Finding a crystal with a wanted Young's modulus among crystals that contain scandium

The aim is to find, among 8 crystals that contain scandium, one with a Young's modulus of 111.0 GPa (tolerance 8.0 GPa). Each candidate is calculated in turn with MACE-MPA-0 in MACE 0.3.16. Earlier calculations give the volume per atom of each candidate:

```
candidate	volume per atom (Å³)
Sc2InCo (P4/mmm)	18.913
ScAlBi2O6 (C2/m)	13.043
ScAlSi2O7 (C2)	10.758
SrSc2NbO6 (Pmc2_1)	12.255
ScBN2 (P4/mmm)	9.228
Sc4AlInN6 (Cm)	11.230
LuSc5Ta2O14 (C2)	12.020
SrSc2PbO6 (P4/mmm)	14.127
```

Following earlier results for crystals that contain scandium, in which a larger volume per atom mostly came with a lower Young's modulus, the choice is made accordingly.

The first candidate is ScAlBi2O6, with a Young's modulus of 177.0 GPa. Since the value is too high, we pick SrSc2PbO6 with its larger volume per atom (14.127 Å³) and obtain 115.8 GPa. This lies close enough to the target of 111.0 GPa, which makes this crystal the answer.